This search targets a formation energy of -0.641 eV/atom, within 0.100 eV/atom, among 10 crystals that contain boron. Each candidate is calculated separately with MACE-MPA-0+D3(BJ) in MACE. Below, each candidate is given with its mean nearest-neighbour distance from prior calculations.

| candidate | mean nearest-neighbour distance (Å) |
|---|---|
| YSc3B4O12 (R32) | 1.534 |
| Al3B5N8 (Amm2) | 1.519 |
| B6PN5 (P-6m2) | 1.531 |
| Na2BH4ClO4 (P4/nmm) | 1.369 |
| Al2GaB2As5 (Imm2) | 2.277 |
| AlGaBN3 (Cm) | 1.710 |
| TaBO4 (I4_1/amd) | 1.567 |
| B2Se3 (P3_121) | 1.938 |
| PrSc3B4O12 (R32) | 1.538 |
| BSbN2 (R3) | 1.601 |

The choice of the next candidate follows a trend seen in earlier results for crystals that contain boron: a larger mean nearest-neighbour distance mostly accompanies a higher formation energy.

First, B2Se3 is calculated, yielding 0.099 eV/atom. The result exceeds the target. We turn to AlGaBN3, whose mean nearest-neighbour distance is smaller at 1.710 Å, and obtain -0.649 eV/atom. With the target of -0.641 eV/atom met, this crystal is the one sought, found after two runs.